### Setting the pressure to obtain a given median optical transition energy for SrSnO3 (I4/mcm)

The aim is to find the pressure that brings the median optical transition energy of SrSnO3 (I4/mcm) to 12.272 eV within 0.030 eV. We calculate this with r2SCAN (shifted to the r2SCAN0 gap) in VASP. We compute this quantity only at 0, 1.5, 3 and 6 GPa.

A first calculation at 6 GPa gives 12.651 eV.

The search starts at one end of the range, where the value turns out too high. The remaining settings all lie on one side, and the run with 3 GPa returns 12.404 eV.

A straight line through the last two runs reaches the target at about 1.4 GPa. The nearest available setting, 1.5 GPa, gives 12.271 eV.

This run satisfies the tolerance and completes the search.